Search for a target mean nearest-neighbour distance among crystals that contain indium

Calculations with PET-OMat-S+D3(BJ) in UPET, made for one candidate at a time, are used to identify which of 13 crystals that contain indium has a mean nearest-neighbour distance of 2.4504 Å, within 0.0100 Å.

The table below gives the mean atomic mass of each candidate, which is available in advance.

\begin{tabular}{lr}
\hline
candidate & mean atomic mass (u) \\
\hline
InSb (wurtzite) & 118.3 \\
Ga7InSe7S (P3m1) & 74.2 \\
Ga3InSb4 (P-43m) & 101.4 \\
Ga2In4As3P3 (Cm) & 76.4 \\
GaInTeSe (P-6m2) & 97.8 \\
Sc3AlInN5 (R3m) & 34.7 \\
Al2InAsP2 (Imm2) & 50.9 \\
AlGa2In3As6 (P1) & 80.0 \\
Ga2In6SbAs7 (Amm2) & 92.2 \\
In8As5P3 (Pm) & 86.6 \\
GaInSeS (Cm) & 73.9 \\
GaIn2Sb2As (P3m1) & 103.0 \\
AlGaIn2P4 (P-42m) & 56.3 \\
\hline
\end{tabular}

Guided by earlier results for crystals that contain indium, in which a higher mean atomic mass mostly came with a larger mean nearest-neighbour distance, the search picks its candidates accordingly.

Calculation begins with Ga2In6SbAs7, which gives 2.5689 Å. Since the result exceeds the target, the next candidate is Ga7InSe7S, with a lower mean atomic mass of 74.2 u. Its result is 2.4790 Å. A straight line through the last two results places the target at a mean atomic mass of about 68.5 u. Of the remaining candidates, GaInSeS comes closest (73.9 u), and it gives 2.4458 Å. Since its value falls within the tolerance, this crystal is the one sought.